The goal is to find the pressure at which the volume per atom for KHF2 (I4/mcm) comes to 13.31 Å³, within 0.20 Å³. I ran PET-OMAD-S calculations in UPET 0.3.1 at several settings. Only 0, 4, 8 and 16 GPa are available as settings for the runs, so intermediate values can't be checked directly.

I started at 16 GPa and got 10.16 Å³. The value so far is too low. Since pressure lowers the volume per atom, the next setting to try is 4 GPa, which gave 11.99 Å³.

Drawing a straight line through the last two results puts the target at roughly −4.7 GPa. The closest available setting, 0 GPa, gives 13.36 Å³. That's within the tolerance, so the search is done.

Here are all the runs described above, in the order I ran them:

```
pressure (GPa),volume per atom (Å³)
16,10.16
4,11.99
0,13.36
```